We search 10 crystals that contain scandium for a volume per atom of 17.31 Å³. The tolerance is 0.30 Å³. Candidates are calculated one after the other with PBEsol in Quantum ESPRESSO.

The known mean atomic masses of the candidates are as follows.

\begin{tabular}{lrr}
\hline
candidate & structure & mean atomic mass (u) \\
\hline
ScTi6W & P-6m2 & 64.5 \\
Sc4InBN6 & Cm & 32.5 \\
ScAlGaInO6 & Cm & 35.2 \\
LaSc2S3 & Immm & 54.2 \\
ScGaB2N4 & P-42m & 24.0 \\
YScBN3 & Imm2 & 31.1 \\
LiScBr2N2 & P2\_1/c & 40.0 \\
ScGaO3 & C2/m & 32.5 \\
ScAlCdPt & F-43m & 94.9 \\
YSc2AlN4 & P4/mmm & 32.7 \\
\hline
\end{tabular}

For crystals that contain scandium, mean atomic mass and volume per atom mostly rise together in earlier results. A higher mean atomic mass therefore suggests a larger volume per atom. First, Sc4InBN6: the volume per atom is 11.21 Å³. Since this is too low, a crystal with a higher mean atomic mass is taken next: ScTi6W, with a mean atomic mass of 64.5 u, which gives 17.02 Å³. This crystal matches the target of 17.31 Å³. No further candidates are needed.